Matching a required volume per atom within a set of crystals that contain selenium

Among 13 crystals that contain selenium, a crystal with a volume per atom of 37.77 Å³ (tolerance 0.90 Å³) was sought. Each candidate was calculated in turn with PBE in CP2K.

The candidates and their known mean atomic mass were as follows.

| candidate | structure | mean atomic mass (u) |
|---|---|---|
| Ti2FeSe2S2 | C2/m | 53.38 |
| Ba2SeO | P3m1 | 92.41 |
| Ge4SeS7 | R3m | 49.49 |
| KTeSeO6 | Imma | 37.96 |
| GeSnSe4 | I-4 | 84.54 |
| Cs2SeBr6 | Fm-3m | 91.58 |
| Ag3BSe3 | R-3c | 81.62 |
| Ba3SiSe | Pm-3m | 103.81 |
| LiBiSe2 | P4mm | 93.47 |
| Fe2SeS | P2_1/m | 55.68 |
| Zn5Te2Se2S | Cm | 77.21 |
| Cd5Se3S2 | I-4m2 | 86.31 |
| Sn2Sb2Se5 | Cm | 97.31 |

Among crystals that contain selenium, earlier data showed mean atomic mass and volume per atom mostly rising together: a higher mean atomic mass usually meant a larger volume per atom. Candidates were picked accordingly.

A first calculation for Zn5Te2Se2S returned 25.30 Å³.

With the result too low, the search moved to a higher mean atomic mass: Ba3SiSe (103.81 u), which gave 46.93 Å³.

A straight line through the last two results put the target at a mean atomic mass of about 92.55 u. Of the remaining candidates, Ba2SeO came nearest (92.41 u) and gave 37.62 Å³.

The requirement was met, and no further crystals were examined.